# Finding the share of S replaced by Se that gives Cd4TeS3 (Pmm2) the right density

This search looks for the share of S replaced by Se that brings the density of Cd4TeS3 (Pmm2) to 5.14 g/cm³, to within 0.02 g/cm³, using PBE in GPAW 26.7.0. Runs are available at 0, 33.3, 66.7 and 100 % and at no other settings.

At 100 %, the opening run comes out at 5.44 g/cm³. The search began at the edge of the range, where the result turned out too high. That narrowed the options to settings on one side only, and the following run, with 66.7 %, gives 5.31 g/cm³. On a linear estimate, the target lies at about 23 %. The nearest setting that can be used is 33.3 %, and it gives 5.15 g/cm³. That falls inside the tolerance, which brings the search to a close.